For Mg4Ta2O9 (P-3c1), the biaxial strain in the (11-20) plane is varied until the density comes within 0.02 g/cm³ of 6.12 g/cm³, with each setting calculated in VASP at the PBEsol level. Only the settings -2, -1, 0, +1 and +2 % are available for runs.

Starting at 0 %, the first result is 6.20 g/cm³.

The next setting is +1 %, since the value so far is too high and stretching a crystal usually lowers its density. The run with +1 % returns 6.12 g/cm³.

This result is accepted as within the tolerance, and the search is concluded.